**Progress on finding the strain along [001] under uniaxial stress that gives Zr3HfO8 (P-4m2) the wanted density**

Our aim was to locate the strain along [001] under uniaxial stress at which Zr3HfO8 (P-4m2) has a density of 7.333 g/cm³, allowing a deviation of 0.007 g/cm³, and we did this through a series of PBEsol calculations in VASP 6.6.1. Only the settings -2.4, -1.6, -0.8 and 0 % were available for runs, and no values between them have been computed.

We began at 0 % and obtained 7.284 g/cm³. Since stretching a crystal usually lowers its density, and the value found so far was too low, the search shifted to -1.6 %, where the result was 7.376 g/cm³. Following a straight line through the previous two results, we expected to meet the target at about -0.85 %. The closest available setting, -0.8 %, gave 7.331 g/cm³. That is close enough to the target of 7.333 g/cm³, and no further runs were needed.

The runs discussed in this report are summarised below, arranged in the order in which they were performed.

| strain (%) | density (g/cm³) |
|---|---|
| 0 | 7.284 |
| -1.6 | 7.376 |
| -0.8 | 7.331 |